We look for the pressure that brings the lattice parameter a of Pd (fcc) to 3.91 Å, with a tolerance of 0.01 Å. The calculations use PBE as implemented in Quantum ESPRESSO 7.5. We can run calculations at 0, 5, 10, 15 and 20 GPa, and at no other settings.

The search begins at 0 GPa, with a result of 3.95 Å. So far the value is too high. Since pressure usually shortens the lattice parameters, the next run moves to the side that this points to, with 10 GPa, and gives 3.88 Å. A straight line through the last two runs reaches the target at about 5.7 GPa. The nearest available setting is 5 GPa, which gives 3.91 Å. This is close enough to the target of 3.91 Å, within the tolerance, and the search ends after three runs.